The aim is to find the biaxial strain in the (100) plane at which the strain normal to the plane of TiTaO4 (Pmn2_1) reaches -1.5 %, within 0.2 %. Calculations with PBE in VASP answer this. Runs could be carried out at -2, -1, +1 and +2 % and at no other setting.

At +1 %, the result is -0.8 %.

The value obtained so far was too high. It is known that a crystal that is stretched in a plane usually gets thinner across it. The next run therefore used +2 %, on the side this points to. It gave -1.4 %.

This value is within the tolerance. The search ends after two runs.